For GaInAs2 (R-3m), the biaxial strain in the (0001) plane is sought at which the strain normal to the plane equals -1.03 % within a tolerance of 0.20 %. The calculations use PBE in VASP. At settings other than -1.6, -0.8, +0.8 and +1.6 %, no runs could be done.

A first run is made at -1.6 %. It gives 2.18 %. It is known that a crystal that is stretched in a plane usually gets thinner across it. With the current value too high, the search therefore moves to +0.8 %, where the result is -1.08 %.

The result therefore agrees with the target of -1.03 % within the tolerance, and no further run is needed. A value of exactly -1.03 % corresponds, by interpolation, to about +0.763 %.